At which biaxial strain in the (0001) plane does the density of CuSn (NiAs type) reach 8.000 g/cm³, give or take 0.030 g/cm³? Calculations with PBEsol in the unnamed plane-wave code can answer that. Runs are possible at -2.4, -1.2, 0, +1.2 and +2.4 %, and at no other settings.

A first calculation at 0 % yields 8.272 g/cm³.

With the current value too high, we can use a simple physical fact. Stretching a crystal usually lowers its density. Following this, the search moves to +2.4 % and obtains 7.984 g/cm³.

That is close enough, and the search ends.

If we interpolate between the runs, exactly 8.000 g/cm³ falls at about +2.27 %.